## The pressure that brings Hf5SiN8 (I-4) to a chosen lattice parameter c

This search looks for the pressure that gives Hf5SiN8 (I-4) a lattice parameter c of 6.522 Å, within 0.005 Å. Each run is a calculation with PET-MAD-S 1.6 in UPET 0.3.1. Runs were possible at a fixed set of values, namely 0, 2, 4 and 8 GPa.

At 0 GPa, the first calculation yields 6.556 Å.

The result is too high. Basic physics says that pressure usually shortens the lattice parameters. This makes 2 GPa the sensible next setting. It returns 6.520 Å.

This meets the target closely enough, and the search ends.

An exact 6.522 Å would lie at about 1.89 GPa, if we interpolate between the runs.